Search over pressure for a target lattice parameter b in Al3InAs4 (P2/m)

The question was at which pressure the lattice parameter b of Al3InAs4 (P2/m) reaches 3.73 Å, within 0.01 Å. We answered it with rev-vdW-DF2 calculations in CP2K. Only the settings 0, 2.5, 5 and 7.5 GPa were available for the runs.

We started at 0 GPa, which gave 3.83 Å. Because pressure usually shortens the lattice parameters and the last result was too high, the next setting followed directly: 5 GPa. Its run gave 3.76 Å. Drawing a straight line through the last two results put the target near 7.1 GPa. The closest setting we could use was 7.5 GPa. It gave 3.73 Å. This was close enough to 3.73 Å, which ended the search after three runs.